We search 9 crystals of space group R3m for a mean nearest-neighbour distance of 2.06 Å, within 0.03 Å. Each candidate is calculated in turn with PBEsol in VASP.

The mean atomic mass of each candidate is already known. It is listed below.

```
candidate	mean atomic mass (u)
Ga3In4Sb7	108.63
VGaC2	36.17
Al4InSb5	83.15
SiGe2Pb	95.14
MgHg2PbTe4	142.89
NbSbF	77.89
Ge2SnC	69.00
SnPbNCl	93.84
Mg2Zn3Se4S	59.27
```

Among crystals of space group R3m, earlier results link a higher mean atomic mass to a larger mean nearest-neighbour distance in most cases. We use this to choose.

A first calculation on MgHg2PbTe4 gives 2.85 Å.

The result exceeds the target. We move to Mg2Zn3Se4S, with a lower mean atomic mass of 59.27 u, and get 2.43 Å.

Too high. Next is VGaC2, whose mean atomic mass is lower at 36.17 u. The result is 1.90 Å.

The search ends without a match. Based on the results so far and the search rule, the wanted crystal should have a mean atomic mass between 36.17 u and 59.27 u. No untried candidate falls in that range. The closest result was for VGaC2, at 1.90 Å.